The aim is the biaxial strain in the (100) plane that brings the in-plane stress of ReSb4 (P-1) to 0.660 GPa within 0.100 GPa. The calculations use PET-OMat-S in UPET. Calculations are available only at -1, -0.5, +0.5 and +1 %.

The first run, at +1 %, gives 1.349 GPa. The value so far is too high. Since more stretching needs more tensile stress, the next run used -0.5 %, which gave -0.744 GPa. A straight line through the last two runs reaches the target at about +0.51 %. The nearest available setting, +0.5 %, gives 0.682 GPa. The target of 0.660 GPa is thus met within the tolerance, and the search stops here.